This study searches for the biaxial strain in the (100) plane that brings the minimum direct gap of BaTiO3 (P4mm) to 3.90 eV, to within 0.02 eV, using G0W0@LDA calculations in ABINIT 10.8.3. The crystal structures used here had been relaxed beforehand with PBEsol. Only the settings -3, -1.5, 0, +1.5 and +3 % were available for the runs.

Starting from -1.5 %, the first result is 3.68 eV. The first value lies below the target, but with only one point the direction is unclear. A second run at 0 % gives 3.81 eV. A straight line through the last two runs reaches the target at about +1.0 %. The nearest available setting is +1.5 %, which gives 3.91 eV. The result lies within the tolerance, and the search is complete after three runs.

Each run mentioned above appears in the table that follows, in the order in which it was performed.

| strain (%) | minimum direct gap (eV) |
|---|---|
| -1.5 | 3.68 |
| 0 | 3.81 |
| 1.5 | 3.91 |